**The lattice parameter a of CuRuWMo (Pmm2) as a function of the pressure**

At which pressure does the lattice parameter a of CuRuWMo (Pmm2) reach 2.7485 Å, within 0.0020 Å? We answer this with a series of PET-MAD-S 1.6 calculations in UPET 0.3.1. Runs were possible at 0, 2.5, 5, 7.5 and 10 GPa and at no other settings, which limits the question to these points.

The first run, at 0 GPa, gives 2.7662 Å. The value so far was too high. Because pressure usually shortens the lattice parameters, the next run used 5 GPa, which gave 2.7472 Å. The result falls within the tolerance, which ends the search after two runs.